We ask at which biaxial strain in the (010) plane the minimum direct gap of WMo3Se8 (Pmm2) reaches 1.088 eV, within 0.010 eV, and answer this with PBE+D3(BJ) calculations in GPAW. Runs are available at -1.5, -0.75, 0, +0.75 and +1.5 % and at no other settings.

Beginning at 0 %, we find 1.036 eV.

The result is below the target, but from one run the direction to take is unclear. A run at +0.75 % gives 1.084 eV.

This is close enough to 1.088 eV to satisfy the tolerance, and the search stops at this point.